A search among crystals that contain lanthanum for a chosen formation energy

The question was which of 15 crystals that contain lanthanum had a formation energy of -1.528 eV/atom, within 0.100 eV/atom. The formation energy was calculated for one candidate at a time with LDA in Quantum ESPRESSO. Each candidate's mean atomic mass was available in advance and is shown in the table below.

\begin{tabular}{lrr}
\hline
candidate & structure & mean atomic mass (u) \\
\hline
La2GaInO6 & R-3 & 55.8 \\
La2Ag2Ge3O10 & I4/mmm & 51.3 \\
Sr2LaNbO6 & Amm2 & 50.3 \\
La2AlRuO6 & P4/mmm & 50.2 \\
LaSc3B & Pm-3m & 56.9 \\
La2Ti3Ag2O10 & I4/mmm & 46.9 \\
Ba2LaRu3O9 & P-3m1 & 57.4 \\
La2MnFeO6 & Fm-3m & 48.5 \\
KLaHf2O6 & P4/mmm & 63.1 \\
LaNiSi & I4\_1md & 75.2 \\
LaPtSi & I4\_1md & 120.7 \\
LaYSc2O6 & Cm & 41.4 \\
La2MgGeO6 & R-3 & 47.1 \\
LaMgSi & I4\_1md & 63.8 \\
LaMg2 & P6\_3/mmc & 62.5 \\
\hline
\end{tabular}

In selecting candidates, I relied on the trend found earlier for crystals that contain lanthanum: those with a higher mean atomic mass mostly showed a higher formation energy.

The search began with LaSc3B, which gave -0.013 eV/atom.

To bring the value down, the search moved to a lower mean atomic mass: LaYSc2O6, with 41.4 u, gave -3.820 eV/atom.

A straight line through the last two results gave about 50.7 u for the mean atomic mass at the target. The candidate left closest to this was Sr2LaNbO6, at 50.3 u, and it gave -3.177 eV/atom.

The result was too low. A candidate with a higher mean atomic mass was therefore chosen, La2GaInO6 at 55.8 u, and it gave -2.929 eV/atom.

The search ended without a match. Based on the results and the rule that guided the search, the wanted crystal should have had a mean atomic mass between 55.8 u and 56.9 u, but none of the untried candidates fell in that range. The closest result was that of La2GaInO6, at -2.929 eV/atom.